**A search among crystals of space group F-43m that contain nickel for a prescribed Debye temperature**

We search 9 crystals of space group F-43m that contain nickel for one with a Debye temperature of 451.9 K within 6.0 K, calculating Debye temperature with MACE-MPA-0 in MACE 0.3.16 for one candidate at a time. For each candidate, the volume per atom is available from earlier calculations and is given in the table below.

```
candidate   volume per atom (Å³)
TiAlNi4                     12.3
AlFeNiRu                    12.8
TiNi4PbO8                   11.3
MnAlFeNi                    11.9
MnAlNiSi                    11.4
GaNi4CuSe8                  19.2
Li2InNi                     15.1
BeCoNiGe                    10.5
TiAlNiCu                    13.2
```

Among crystals of space group F-43m that contain nickel, previous calculations indicate that those with a larger volume per atom mostly have a lower Debye temperature, which is used to select the next candidate.

The first calculation, for GaNi4CuSe8, yields 260.6 K.

The last value lies below the target. Moving to a smaller volume per atom, TiAlNi4 (12.3 Å³) is calculated, and 454.6 K is obtained.

With this result, the crystal matching the target of 451.9 K is found.